The target was a band gap of 4.93 eV for LiBO2 (P2_1/c), with a tolerance of 0.02 eV, and the setting to find was the share of Li replaced by Na. All runs used PBEsol in SIESTA. The calculations could only be run at 0, 25, 50, 75 and 100 %.

The first run, at 0 %, gave 5.61 eV.

The result from the first run, made at an end setting, was too high. Because no setting existed past that end, the search could only continue in one direction, and 25 % gave 4.93 eV.

That matched the target of 4.93 eV within the tolerance, so I stopped.